Using PBEsol in VASP 6.6.1, we calculate the mean nearest-neighbour distance of 12 crystals that contain manganese one at a time until one lies within 0.030 Å of 2.813 Å. Below, the candidates are listed with their known mean atomic mass.

\begin{tabular}{lrr}
\hline
candidate & structure & mean atomic mass (u) \\
\hline
MnFeNi3Pd3 & Pmm2 & 75.8 \\
LiMnPd2 & Heusler & 68.7 \\
MnFePd9Pt & P3m1 & 105.3 \\
Mn3PdN & Pm-3m & 57.0 \\
LiMnSb2 & P4/nmm & 76.3 \\
MnCr2CoB2 & Cm & 39.9 \\
Mn2FeCoGe2 & P-6m2 & 61.7 \\
MnAu4 & I4/m & 168.6 \\
KNaMn2Fe2As4 & Cmm2 & 58.3 \\
Mn4BC & P4/mcc & 40.4 \\
NbMnP & Pnma & 59.6 \\
MnCdTe2 & I-42d & 105.6 \\
\hline
\end{tabular}

Earlier results for crystals that contain manganese suggest a rule. Those with a higher mean atomic mass mostly show a larger mean nearest-neighbour distance, and this steers the choice. Starting with Mn3PdN, we get 2.090 Å. This is too low, so the next candidate has a higher mean atomic mass: MnAu4, with 168.6 u. It gives 2.812 Å. This crystal meets the target of 2.813 Å, and the search stops here.